Searching crystals of space group Pmm2 for one with the wanted minimum direct gap

Among 11 crystals of space group Pmm2, the aim was to find one whose minimum direct gap is 0.54 eV, give or take 0.10 eV. Each candidate was calculated in turn with PBEsol, using GPAW. Earlier calculations already give us the mean nearest-neighbour distance for every candidate, listed here:

| candidate | mean nearest-neighbour distance (Å) |
|---|---|
| KLaZr2O6 | 2.1740 |
| Cd4Te3S | 2.6645 |
| Na2Zn2TeC | 2.3740 |
| ZrTiGe2O6 | 1.9443 |
| Hf3TiO8 | 2.0042 |
| Al8SbAs7 | 2.4714 |
| Sr2TiSnO6 | 2.0969 |
| ZnHgPI | 2.4650 |
| Si3Ge5 | 2.4110 |
| MgZnTeSe | 2.5452 |
| Al3Ga3As2P4 | 2.3908 |

I chose candidates with one trend in mind: in earlier results for crystals of space group Pmm2, those with a larger mean nearest-neighbour distance tend to have a smaller minimum direct gap.

For Al3Ga3As2P4, the first candidate, the minimum direct gap came out as 1.43 eV.

Being above the target, this pointed towards a larger mean nearest-neighbour distance, so I took MgZnTeSe next, with a mean nearest-neighbour distance of 2.5452 Å, and got 1.22 eV.

With the result too high, I turned to Cd4Te3S, which has a larger mean nearest-neighbour distance (2.6645 Å), and obtained 0.46 eV.

This crystal fits the target, so no further candidates needed checking.